We look for the biaxial strain in the (11-20) plane at which ZnSiN2 (R3m) has a shear modulus of 84.5 GPa, within 0.4 GPa, using PBEsol calculations in Quantum ESPRESSO. Calculations are available only at the following settings: 0, +1.5, +3 and +4.5 %.

We start at +3 % and obtain 89.3 GPa. The value is above the target, but the direction is not yet known, so we try +4.5 %. This gives 84.4 GPa. With this value inside the tolerance, no further runs are needed.